We want to find the biaxial strain in the (001) plane at which LaPd3 (Cu3Au type) has a volume per atom of 17.558 Å³, give or take 0.030 Å³. The runs use PBEsol in Quantum ESPRESSO. We can run the calculation at -3.6, -2.4, -1.2 and 0 %, and at no other setting.

The first run, at 0 %, gives 17.939 Å³.
The result so far is too high, and stretching a crystal usually gives it more volume. On that basis the search continues with -1.2 %, which returns 17.757 Å³.
Drawing a straight line through the last two results, we expect the target at about -2.5 %. The nearest setting we can use is -2.4 %, and it gives 17.541 Å³.
This meets the target of 17.558 Å³ within the tolerance, so no further runs are needed.